## Tuning the strain normal to the plane of Pt4Bi7Sb (R3) through the biaxial strain in the (0001) plane

This page records a search for the biaxial strain in the (0001) plane that gives Pt4Bi7Sb (R3) a strain normal to the plane of −0.936 %, within 0.200 %. All runs were made with PBEsol in VASP 6.6.1. The runs are restricted to -1.6, -0.8, +0.8 and +1.6 %.

A first run at −1.6 % gives 1.872 %.
Because a crystal that is stretched in a plane usually gets thinner across it, a value that is too high indicates on which side the next setting should lie. The setting +0.8 % was taken and yielded −0.989 %.
With this, the target of −0.936 % is met within the tolerance, and the search is ended.